RhTe2 (CdI2 type): the thickness of a film with (10-10) faces required for a prescribed work function

The aim was to find the thickness of a film with (10-10) faces that brings the work function of RhTe2 (CdI2 type) to 4.641 eV, within a tolerance of 0.006 eV, on the basis of PBEsol calculations carried out in VASP. Runs can be carried out only at 6.8, 10.2, 13.5 and 16.9 Å, with no intermediate settings.

Starting at 13.5 Å, we obtain 4.727 eV.

This is too high, and since a single run does not show which direction to take, a second run was made at 16.9 Å, giving 4.640 eV. The result lies close enough to 4.641 eV to fall within the tolerance, and no further runs are needed.